The task is to find, among 14 crystals of two elements, a crystal whose volume per atom is 24.90 Å³ within 0.80 Å³. Calculations with PBEsol+D3(BJ) in VASP 6.6.1 treat one candidate after another. The table below gives the known mean atomic mass of every candidate.

```
candidate  structure  mean atomic mass (u)
SiO2          I4_122                    20
SnSe            Pnma                    99
ZrB        rock salt                    51
LiCl       rock salt                    21
BN          wurtzite                    12
ZrB           P4/mmm                    51
WC         rock salt                    98
MoS2            R-3m                    53
Al2Cu         P4/mmm                    39
As2Se       I4_1/amd                    76
Fe2O3           R-3c                    32
BAs           P4/mmm                    43
InTe       rock salt                   121
Na3Bi       P6_3/mmc                    69
```

Among crystals of two elements, a higher mean atomic mass has mostly gone with a larger volume per atom in earlier results, and the search uses this. The calculation for Al2Cu, the first candidate, gives 15.33 Å³. To raise the result, we choose As2Se, whose mean atomic mass of 76 u is higher. The calculation gives 20.25 Å³. Based on a straight line through the last two values, the target lies at a mean atomic mass of approximately 111 u. The closest candidate not yet calculated is InTe, at 121 u, and its result is 28.05 Å³. The last two results, joined by a straight line, reach the target at a mean atomic mass of about 103 u. Next comes SnSe, the closest left at 99 u, which gives 24.51 Å³. The search stops here, since this crystal meets the requirement. It took four runs.